Matching a wanted formation energy among crystals that contain tantalum

Which of 11 crystals that contain tantalum has a formation energy of -0.4032 eV/atom, within 0.1000 eV/atom? I calculated the formation energy with PBEsol in VASP, one candidate at a time. Each candidate's mean atomic mass was available before the search:

| candidate | structure | mean atomic mass (u) |
|---|---|---|
| KLiTa2O6 | C2 | 50 |
| Ta3Te2Se | P-6m2 | 146 |
| ZrTaNb2W2 | Pmma | 138 |
| Ta2NbTe6 | C2/m | 136 |
| CaTaO3 | cubic perovskite | 54 |
| TiTa3O8 | P2/m | 60 |
| TaW3C2N2 | Cm | 98 |
| TaFeGe2O6 | P4/mmm | 48 |
| La3Y3Ta2O14 | C2 | 58 |
| Ba2TaBiO6 | Amm2 | 76 |
| TaAsO4 | Pmn2_1 | 53 |

Among crystals that contain tantalum, earlier results suggest that a higher mean atomic mass mostly goes with a higher formation energy. That gave me a way to choose.

1. The search opens with TaAsO4, whose formation energy turns out to be -2.0558 eV/atom.
2. Falling short of the target, I turned to a crystal with a higher mean atomic mass, TaW3C2N2 at 98 u. It gives -0.5886 eV/atom.
3. That is too low, so next comes a crystal with a higher mean atomic mass: Ta2NbTe6, with 136 u. It gives -0.4184 eV/atom.

With this, the search is over: this crystal is the one I was after.